We search 8 crystals of space group P4/mmm for one with a density of 9.2 g/cm³, give or take 0.5 g/cm³, running PBEsol+D3(BJ) in VASP 6.6.1 for one candidate at a time. Each candidate comes with a known mean atomic mass, as follows:

| candidate | mean atomic mass (u) |
|---|---|
| TiTe2 | 101.0 |
| Ta4O | 148.0 |
| ZrB | 51.0 |
| TlPt5P | 173.0 |
| BAs | 42.9 |
| Al2Cu | 39.2 |
| In3Sb | 116.6 |
| FePt | 125.5 |

The choice follows a trend from earlier results: in crystals of space group P4/mmm, the mean atomic mass and density mostly rise together, so a higher mean atomic mass points to a higher density.

We begin the search at TiTe2, which yields 6.2 g/cm³.

We need a higher value and turn to FePt, with a higher mean atomic mass of 125.5 u. It returns 16.0 g/cm³.

The linear estimate from the last two results points to a mean atomic mass near 108.5 u. The closest remaining candidate is In3Sb, at 116.6 u. Result: 7.7 g/cm³.

The search stops here after three runs. The results so far and the search rule put the wanted mean atomic mass between 116.6 u and 125.5 u, but none of the untried candidates falls in that range. The closest result is 7.7 g/cm³ for In3Sb.